# Using biaxial strain in the (0001) plane to steer LiAlS2 (P3m1) toward a chosen minimum optical phonon frequency

We look for the biaxial strain in the (0001) plane that brings the minimum optical phonon frequency of LiAlS2 (P3m1) to 77 cm⁻¹, within 1 cm⁻¹, calculating each setting with WC in SIESTA 5.4.2. We can only run the calculations at -3, -1.5, 0, +1.5 and +3 %.

At 0 %, the first result is 80 cm⁻¹. Since the value is too high and one run cannot tell the direction, we also run at −3 %. The result is 67 cm⁻¹. With −3 % and 0 % on either side of the target, we try −1.5 % in between and get 73 cm⁻¹. The search stops here. The results for −1.5 % and 0 %, adjacent settings, enclose the target of 77 cm⁻¹, but neither is close enough. We record 0 %, with 80 cm⁻¹, as the closest, and estimate by linear interpolation that the target would be reached at about −0.6 %.